The question here is which of 8 films that contain bromine has an electron affinity of 1.4 eV, within 0.2 eV. I calculated the electron affinity for one candidate at a time with r2SCAN in GPAW. The table below lists the mean nearest-neighbour distance of each candidate, taken from earlier calculations.

| candidate | crystal structure | film | mean nearest-neighbour distance (Å) |
|---|---|---|---|
| LiBr(001) | rock salt | 13.8 Å | 2.688 |
| CsGeBr2Cl(010) | Cm | 16.0 Å | 2.696 |
| RbBr(110) | rock salt | 12.4 Å | 3.399 |
| Cs2IBr(110) | P4/mmm | 9.3 Å | 3.770 |
| Si2Ge2Br(0001) | – | 13 Å, H-capped, Br at the surface | 2.353 |
| NaBr(110) | rock salt | 10.5 Å | 2.908 |
| Ge4Br(0001) | – | 13 Å, H-capped, Br at the surface | 2.407 |
| CuBr(110) | zinc blende | 8.1 Å | 2.389 |

For films that contain bromine, earlier results indicate that the electron affinity is mostly smaller where the mean nearest-neighbour distance is larger. I chose the candidates accordingly. A first calculation for Ge4Br(0001) gave 5.6 eV. To bring the value down, I chose Cs2IBr(110), whose mean nearest-neighbour distance is larger at 3.770 Å. Its result was 1.0 eV. This is too low, so I turned to a crystal with a smaller mean nearest-neighbour distance: RbBr(110), whose mean nearest-neighbour distance is 3.399 Å. It gave 1.3 eV. Its value matches the target of 1.4 eV within the tolerance, so this is the crystal I was looking for.